Finding the strain along [111] under uniaxial stress at which BP (zinc blende) attains a chosen band gap

At what strain along [111] under uniaxial stress does BP (zinc blende) reach a band gap of 1.107 eV, within 0.030 eV? I addressed this with a series of PBEsol calculations in Quantum ESPRESSO. Calculations can be carried out only at the following settings: -4.5, -3, -1.5 and 0 %.

I started the search at −3 %, which gave 0.798 eV. The result is too low, but one point cannot show the direction of change, so I added a run at −1.5 %. This gave 0.980 eV. A straight line through the last two runs reaches the target at about −0.5 %. The nearest available setting is 0 %, which gave 1.117 eV. This is close enough to 1.107 eV to fall within the tolerance, so no further runs were needed.